We ask at which thickness of a hydrogen-capped film with (110) faces the ionisation energy of SiGe (zinc blende) reaches 4.84 eV, within 0.03 eV, and answer this with calculations using LDA in CP2K 2026.2. We restrict the runs to 3.9, 7.9, 11.8 and 15.7 Å, and no intermediate settings are computed.

The search starts at 7.9 Å, where the result is 4.38 eV. We need a second point to find the direction, as the result is too low. At 3.9 Å, the calculation yields 4.83 eV. The value now falls within the tolerance, which ends the search after two runs.